For a set of 9 crystals with the zinc-blende structure that contain sulfur, the task is to find one with a volume per atom of 26.37 Å³, within 0.50 Å³. Candidates are calculated one by one with r2SCAN in VASP 6.6.1. Below, the table lists the mean atomic mass of each candidate, which is already known.

| candidate | mean atomic mass (u) |
|---|---|
| CdS | 72 |
| InS | 73 |
| BeS | 21 |
| ZnS | 49 |
| NbS | 62 |
| PtS | 114 |
| HgS | 116 |
| GdS | 95 |
| CuS | 48 |

Among crystals with the zinc-blende structure that contain sulfur, a higher mean atomic mass has mostly come with a larger volume per atom in earlier results. The search used this to decide which candidate to try.

1. The first calculation, for PtS, gives 19.39 Å³.
2. The value lies below the target. The next candidate, HgS, has a higher mean atomic mass of 116 u and gives 26.18 Å³.

The search stopped here, since this crystal gives the required value within the tolerance.